This section searches 13 crystals of space group P6_3/mmc for an elastic constant C12 of 74.2 GPa, with a tolerance of 4.0 GPa. The elastic constant C12 of each candidate is computed in turn with VASP at the PBEsol level. The following table gives the mean nearest-neighbour distance of every candidate. These values come from earlier calculations.

| candidate | mean nearest-neighbour distance (Å) |
|---|---|
| HfBeSi | 2.339 |
| Rb3Sb | 3.663 |
| Li2MgCd | 2.746 |
| HgP2 | 2.573 |
| Li3Ag | 2.766 |
| InAuO2 | 2.072 |
| K3Sb | 3.510 |
| KNbO2 | 2.257 |
| KZnAs | 2.788 |
| Ti3Ga | 2.760 |
| Na3Sb | 3.104 |
| BaAuBi | 3.090 |
| Li3Sb | 2.681 |

For crystals of space group P6_3/mmc, earlier results indicate that the elastic constant C12 is mostly lower when the mean nearest-neighbour distance is larger. This rule guided the next choice.

1. The search begins with Li2MgCd, which gives 38.2 GPa.
2. Because the result is too low, KNbO2 is calculated next, as its mean nearest-neighbour distance of 2.257 Å is smaller. It gives 106.6 GPa.
3. From the last two results, a linear estimate gives roughly 2.489 Å for the mean nearest-neighbour distance. The candidate left that comes nearest is HgP2 (2.573 Å). It gives 24.1 GPa.
4. A straight line through the last two results puts the target at a mean nearest-neighbour distance of about 2.381 Å. Of the candidates left, HfBeSi comes nearest, with 2.339 Å, and it gives 75.6 GPa.

With this result the search is complete: this crystal is the one required.